### A search over the biaxial strain in the (001) plane for a desired in-plane stress in Al2O3 (C2/m)

This section seeks the biaxial strain in the (001) plane for which Al2O3 (C2/m) attains an in-plane stress of -3.3 GPa, allowing a deviation of 0.6 GPa. The in-plane stress is calculated with PBEsol using Quantum ESPRESSO. Runs were possible at -1.6, -0.8, +0.8 and +1.6 % only, and the discussion below is confined to these settings.

Beginning at +1.6 %, the first run returns 6.1 GPa.

At -0.8 %, the calculation gives -3.0 GPa. This setting was selected because the preceding value was too high and because more stretching needs more tensile stress. The result agrees with the target of -3.3 GPa to within the tolerance, so no further runs are required.